Using LAMMPS 22 Jul 2025 and rigid-ion Morse, we look for the strain along [100] under uniaxial stress at which the calculated transverse strain of GeO2 (rutile) equals 0.600 %, allowing a deviation of 0.050 %. The set of possible settings is fixed: runs can be made at -2, -1, +1 and +2 %, but not at any other value.

At +2 %, where we start, the calculation gives -0.525 %. Since the value is too low and a crystal that is stretched in one direction usually shrinks across it, there is no need to test settings on the other side. The next run, at +1 %, produces -0.269 %. A straight line through the last two runs reaches the target at about -2.4 %. The nearest available setting is -2 %, and it gives 0.568 %. This lies within the tolerance of the target, so the search ends here.